Calculations with PBEsol, carried out in VASP for one candidate after another, are used to find which of 11 crystals of space group P-42_1m has a volume per atom of 9.629 Å³ within 0.700 Å³.

For every candidate the mean atomic mass is known in advance. The values are given below.

| candidate | mean atomic mass (u) |
|---|---|
| VGaO4 | 30.8 |
| TaMoO4 | 56.8 |
| TiNbO4 | 34.1 |
| NaGe5 | 64.4 |
| NaSn5 | 102.8 |
| VCrWO6 | 42.5 |
| NaSi5 | 27.2 |
| NaPb5 | 176.5 |
| BaSe3 | 93.6 |
| ZrGeO4 | 38.0 |
| AlSbO4 | 35.5 |

In the search that follows, one guide is the trend seen earlier for crystals of space group P-42_1m: where the mean atomic mass is higher, the volume per atom is mostly larger as well.

The search starts with TaMoO4. Its volume per atom is 11.305 Å³. Being too high, the value points to a lower mean atomic mass. Accordingly, VCrWO6 (42.5 u) is calculated next, giving 10.258 Å³. The crystal sought is therefore this one, found within the tolerance of the target after two runs.